Finding the biaxial strain in the (001) plane that gives RuB2 (Pmmn) a chosen volume per atom

Using VASP with r2SCAN+rVV10, we search for the biaxial strain in the (001) plane at which RuB2 (Pmmn) reaches a volume per atom of 9.295 Å³, within 0.020 Å³. Calculations are available only at the following settings: 0, +0.8, +1.6 and +2.4 %.

We start at 0 % and obtain 8.945 Å³.

The value so far is too low. Since stretching a crystal usually gives it more volume, the next setting should lie on the side this indicates, so we try +0.8 %. It gives 9.060 Å³.

Taking the last two runs and joining them with a straight line, we expect the target at roughly +2.43 %. The closest available setting, +2.4 %, gives 9.291 Å³.

With this, the target of 9.295 Å³ is met within the tolerance, and the search is complete.